### Looking through crystals that contain scandium for a given Debye temperature

We have 13 crystals that contain scandium and want one whose Debye temperature is 398 K, plus or minus 10 K. One candidate at a time, we calculate it with PET-OMat-S in UPET.

Earlier calculations give us the mean nearest-neighbour distance for each candidate. They are collected here:

| candidate | structure | mean nearest-neighbour distance (Å) |
|---|---|---|
| Y4Sc2InBN8 | Pm | 2.0566 |
| Sc4Fe3CoRh4 | P2/m | 2.5907 |
| ScV2IN2 | P-6m2 | 2.1681 |
| Sc2Co3Ru3C2 | P-4m2 | 2.1233 |
| ScRh | CsCl type | 2.7992 |
| ScFeRh | Imma | 2.6140 |
| Sc5Al2N7 | R-3m | 2.1900 |
| Sc2Ag2Sn | P4/mbm | 2.8612 |
| ScAl2InN4 | P-42m | 1.9847 |
| ScGa2N3 | P3m1 | 1.9921 |
| YSc3GaN5 | R3m | 2.2616 |
| ScGa5N6 | P-4m2 | 1.9869 |
| Y2ScAl2InN6 | C2/m | 2.1789 |

For crystals that contain scandium, the mean nearest-neighbour distance and the Debye temperature have mostly moved in opposite directions in earlier results: a larger mean nearest-neighbour distance, a lower Debye temperature. That tells us where to look next. Let's begin with ScAl2InN4. Its Debye temperature is 585 K. We're over the target, so the next candidate should have a larger mean nearest-neighbour distance. Sc5Al2N7 has 2.1900 Å, and it comes out at 884 K. Against what the rule of thumb suggests, Sc5Al2N7 takes us further from the target, which shows the mean nearest-neighbour distance isn't the whole story. We're over the target, so the next candidate should have a larger mean nearest-neighbour distance. Sc2Ag2Sn has 2.8612 Å, and it comes out at 274 K. A linear estimate from the last two results points to a mean nearest-neighbour distance of roughly 2.7248 Å. So we take ScRh, whose mean nearest-neighbour distance is 2.7992 Å, and get 391 K. This is close enough to the target of 398 K, so the search can stop with this crystal.